**Finding the strain along a shortest lattice vector under uniaxial stress that gives Ga4N3Cl3 (single layer) the wanted mean nearest-neighbour distance**

So here's the problem: for Ga4N3Cl3 (single layer), what strain along a shortest lattice vector under uniaxial stress gives a mean nearest-neighbour distance of 1.9730 Å, to within 0.0005 Å? We'll work it out with PET-OMat-S+D3(BJ) calculations in UPET. We can only run the calculation at a fixed set of settings, namely -2, -1, 0, +1 and +2 %.

We start at 0 % and get 1.9703 Å. The value so far is too low. We know that stretching a crystal usually moves its atoms apart, so the next setting should lie on the side that corrects this. That points to +1 %, which gives 1.9727 Å. That is within the tolerance, so the search ends here, after two runs.